For ZnPb2F6 (I4/mmm), I want to know at which pressure the density equals 8.8 g/cm³ to within 0.1 g/cm³. I run the unnamed code with r2SCAN+rVV10 at a series of settings to find out. My runs are restricted to 0, 2.5, 5 and 7.5 GPa.

I started at 0 GPa, which gives 8.1 g/cm³. The value so far was too low. Since pressure raises the density, I moved to 5 GPa, on the side this points to, and obtained 8.6 g/cm³. Fitting a line to the last two runs puts the target at about 7.0 GPa, so I went to 7.5 GPa as the nearest setting. It gives 8.8 g/cm³. The run at 7.5 GPa gives 8.8 g/cm³, which meets the target. I needed three runs.